The question is which of 16 crystals of 5 elements reaches a mean nearest-neighbour distance of 2.996 Å, with a tolerance of 0.040 Å. PET-MAD-S 1.6 calculations in UPET test one candidate at a time. The table gives the mean atomic mass, already known, for every candidate.

| candidate | mean atomic mass (u) |
|---|---|
| AlInB6As4P4 (P1) | 39 |
| GeSnBi2Sb2Te8 (C2/m) | 134 |
| Ga4In6Sb3AsP6 (Pm) | 80 |
| NaLi2AgH8N4 (C2) | 13 |
| HfSi2Ge2SnN8 (Pm) | 44 |
| Sn2Pb2TeSeS2 (Pm) | 115 |
| AlInCu2W4O16 (C2) | 53 |
| Cs2LiGaH4F2 (C2/m) | 38 |
| Hg2GeSnBi3P (P1) | 156 |
| ZnCd3Te2SeS (Cm) | 96 |
| Cs2InAgClF5 (I4mm) | 62 |
| Al3Tl3SbAs2P3 (P31m) | 88 |
| HfTiSiGeO8 (I-4m2) | 38 |
| AlGa2InSb2As2 (Pm) | 84 |
| Zr4TaNbMo2N8 (Fmm2) | 59 |
| CsRb3Ag2Bi2F12 (P-4m2) | 63 |

Within crystals of 5 elements, mean atomic mass and mean nearest-neighbour distance mostly rise together in earlier results, with a higher mean atomic mass giving a larger mean nearest-neighbour distance. This guides which candidate comes next.

The search starts with Zr4TaNbMo2N8, which gives 2.210 Å. That lies below the target. Choosing a higher mean atomic mass leads to GeSnBi2Sb2Te8, at 134 u, which gives 3.023 Å. This crystal meets the target within the tolerance, which ends the search.